At what strain along [001] under uniaxial stress does the mean nearest-neighbour distance of InNi2Sb (Pmn2_1) come to 2.5714 Å, within 0.0005 Å? This is answered by calculations with PBEsol, carried out in Quantum ESPRESSO 7.5. Calculations exist at -4.5, -3, -1.5 and 0 %. Settings in between were not run.

The search starts at 0 %, where the result is 2.5614 Å. The search started at one end of the available settings. That first value is too low, so the remaining candidates all lie on one side, and -1.5 % comes next. Its result is 2.5642 Å. A straight line through the last two runs reaches the target at about -5.4 %. The nearest available setting is -4.5 %, which gives 2.5711 Å. This is within the tolerance, and the search ends after three runs.